**The minimum direct gap of crystals that contain phosphorus and a search for a chosen value**

We are looking for a crystal among 13 crystals that contain phosphorus whose minimum direct gap is 0.50 eV to within 0.05 eV. The minimum direct gap is calculated for one candidate after another, using LDA in SIESTA 5.4.2. Before these calculations, the structures had been relaxed with another method, r2SCAN.

Here are the candidates with their mean atomic mass, which is known in advance.

<table>
<tr><th>candidate</th><th>structure</th><th>mean atomic mass (u)</th></tr>
<tr><td>ScPO4</td><td>I4_1/amd</td><td>23</td></tr>
<tr><td>Ga7BP8</td><td>Pm</td><td>47</td></tr>
<tr><td>Ga3InP4</td><td>P-4m2</td><td>56</td></tr>
<tr><td>Ga2In5P7</td><td>R3m</td><td>66</td></tr>
<tr><td>In4AsP3</td><td>P-43m</td><td>78</td></tr>
<tr><td>Al5In3P8</td><td>P3m1</td><td>45</td></tr>
<tr><td>AlIn2AsP2</td><td>P3m1</td><td>66</td></tr>
<tr><td>AlGaInP3</td><td>P6_3mc</td><td>51</td></tr>
<tr><td>AlInP2</td><td>R3m</td><td>51</td></tr>
<tr><td>Al6As5P</td><td>P3m1</td><td>47</td></tr>
<tr><td>B6P5N</td><td>Cm</td><td>19</td></tr>
<tr><td>GaIn2AsP2</td><td>Cc</td><td>73</td></tr>
<tr><td>AlGa2InP4</td><td>P-4m2</td><td>51</td></tr>
</table>

Our choice was guided by earlier results for crystals that contain phosphorus, which show that those with a higher mean atomic mass mostly have a smaller minimum direct gap.

We start with Ga7BP8. Its minimum direct gap is 0.95 eV. We need to bring the value down, so the next crystal should have a higher mean atomic mass. We pick Ga3InP4 (56 u) and get 1.26 eV. Against the rule of thumb, Ga3InP4 takes us further from the target. The mean atomic mass is clearly not the whole story, but the search goes on. Since we are above the target, we look for a higher mean atomic mass. For Ga2In5P7 it is 66 u, and the result is 0.51 eV. This crystal is therefore the one we set out to find, with 0.50 eV as the target, and no further candidates needed checking.